Calculations with PBEsol in VASP were run on one candidate at a time to find which of 12 crystals of space group P4/m that contain carbon had a formation energy of -0.424 eV/atom, within 0.010 eV/atom.

The following values of mean nearest-neighbour distance, one per candidate, came from earlier calculations.

| candidate | mean nearest-neighbour distance (Å) |
|---|---|
| CaZrB4C4 | 1.730 |
| LaScB4C4 | 1.754 |
| SrTiB4C4 | 1.738 |
| SrHfB4C4 | 1.745 |
| SrScB4C4 | 1.753 |
| LaLuB4C4 | 1.763 |
| LaNdB4C4 | 1.778 |
| CaHfB4C4 | 1.724 |
| CaMnB4C4 | 1.736 |
| CaTiB4C4 | 1.714 |
| LaYB4C4 | 1.769 |
| CaTaB4C4 | 1.716 |

For crystals of space group P4/m that contain carbon, earlier results indicated that formation energy mostly fell as mean nearest-neighbour distance rose, with a larger mean nearest-neighbour distance giving a lower formation energy. Candidates were chosen accordingly. The search began with CaZrB4C4, whose formation energy came out as -0.367 eV/atom. Since the last result exceeded the target, SrTiB4C4 was tried next, as its mean nearest-neighbour distance of 1.738 Å was larger. It gave -0.152 eV/atom. The result for SrTiB4C4 did not follow the rule of thumb and moved away from the target. Mean nearest-neighbour distance was evidently not all that mattered, and further candidates were calculated. To bring the value down toward the target, LaNdB4C4 was taken next for its larger mean nearest-neighbour distance of 1.778 Å. The result was -0.475 eV/atom. A straight line through the last two results gave about 1.772 Å for the mean nearest-neighbour distance at the target. The candidate left closest to this was LaYB4C4, at 1.769 Å, and it gave -0.473 eV/atom. The result was below the target, so the next candidate had a smaller mean nearest-neighbour distance. This was LaLuB4C4 (1.763 Å), which gave -0.427 eV/atom. With a result within the tolerance around the target of -0.424 eV/atom, this crystal was taken as the match after five runs.